Searching among crystals of space group C2 that contain oxygen for a given mean nearest-neighbour distance

Worked exercise: from a list of 13 crystals of space group C2 that contain oxygen, identify one with a mean nearest-neighbour distance of 2.2170 Å, give or take 0.0200 Å. The calculations use r2SCAN in VASP and are done one by one.

The mean atomic mass of each candidate is already known and is given in the table below.

| candidate | mean atomic mass (u) |
|---|---|
| Si2GePbO8 | 38.7 |
| Zr2HfTiS2O6 | 47.4 |
| Si2SnO6 | 30.1 |
| YInSi2O7 | 33.8 |
| Li2TaNbO6 | 38.4 |
| ZnGe3O7 | 35.9 |
| TiSiO4 | 23.3 |
| Ge3SnO7 | 40.8 |
| Ba3CaPd2O6 | 63.4 |
| LuYSi2O7 | 39.3 |
| Lu3Y3Ta2O14 | 62.6 |
| SiGeO4 | 27.5 |
| Ge2SnO6 | 40.0 |

Earlier results for crystals of space group C2 that contain oxygen show that those with a higher mean atomic mass mostly have a larger mean nearest-neighbour distance. We use this to guide the choice.

1. For the first candidate, YInSi2O7, we obtain a mean nearest-neighbour distance of 1.7304 Å.
2. To bring the value up, we move to Ba3CaPd2O6, whose mean atomic mass of 63.4 u is higher. Its result is 2.2090 Å.

This is the crystal we were looking for, so the search ends here.